Here the question is which of 14 crystals of space group C2/m reaches a longitudinal speed of sound of 5.7 km/s, within 0.2 km/s. We answer it by calculating one candidate after another with PET-OMat-S in UPET. The following table reports the volume per atom of each candidate as known from earlier calculations.

| candidate | volume per atom (Å³) |
|---|---|
| Mg6Te5Se | 25.71 |
| Li2VGaO4 | 9.36 |
| Mn2Fe5Co | 11.28 |
| FePd3 | 14.03 |
| Al5Ni | 14.89 |
| FeCo2Te4 | 19.75 |
| CrNiB8 | 7.55 |
| In2Ni3Bi2 | 19.99 |
| MnFe2Ni3 | 11.43 |
| Nb5C2N3 | 11.28 |
| RbKLa2Te4 | 40.80 |
| TiAl6W | 15.41 |
| MnPtS2 | 18.10 |
| Fe3Ni2Pt | 12.15 |

The search draws on a trend among crystals of space group C2/m: in earlier results, those with a larger volume per atom mostly show a lower longitudinal speed of sound.

The search starts with Fe3Ni2Pt, whose longitudinal speed of sound comes out at 4.9 km/s.

The result falls short of the target. We turn to a crystal with a smaller volume per atom, Li2VGaO4 with 9.36 Å³, and obtain 6.9 km/s.

That is too high, so the next candidate has a larger volume per atom: Mn2Fe5Co, at 11.28 Å³. It gives 5.6 km/s.

This matches the target of 5.7 km/s, and the search stops after three runs.